The pressure at which the longitudinal speed of sound of Ga2CdS4 (I-4) reaches 4.326 km/s within 0.030 km/s is sought. It is determined by PBEsol calculations with VASP. The settings available for runs are limited to 0, 1.5, 3 and 6 GPa.

Starting at 0 GPa, the result is 4.194 km/s. The opening run at the outermost setting gave too low a value. The search was accordingly continued on the only side left, with 1.5 GPa, for which 4.342 km/s was obtained. The target of 4.326 km/s is thus met within the tolerance, and the search is concluded after two runs. Interpolating between the runs, a value of exactly 4.326 km/s is expected at about 1.34 GPa.